This section finds the biaxial strain in the (0001) plane that gives AlBPN (P3m1) a density of 3.053 g/cm³, within 0.010 g/cm³. All runs used PBE as implemented in GPAW. Only -2, -1, 0, +1 and +2 % are available as settings for the runs.

A first calculation at 0 % yields 2.945 g/cm³.

The current result is too low. Because stretching a crystal usually lowers its density, the search moved to -2 %, which gave 3.048 g/cm³. The target was 3.053 g/cm³, and this result is within the tolerance. The search ended after two runs.